## Dependence of the volume per atom of ScAs (rock salt) on the biaxial strain in the (001) plane

This section determines the biaxial strain in the (001) plane that brings the volume per atom of ScAs (rock salt) to 19.118 Å³, to within 0.070 Å³, using PBEsol as implemented in the unnamed plane-wave code. Calculations are available only at the settings -2, -1, 0, +1 and +2 %.

Starting at +2 %, the calculation produces 20.479 Å³. At this stage the value was too high. It is known that stretching a crystal usually gives it more volume. The search therefore turned to +1 %, and the result was 20.137 Å³.

A linear estimate from the last two results places the target near -2.0 %. The closest setting that can be used is -2 %, and it yields 19.130 Å³. This is close enough to the target of 19.118 Å³, and the search stops.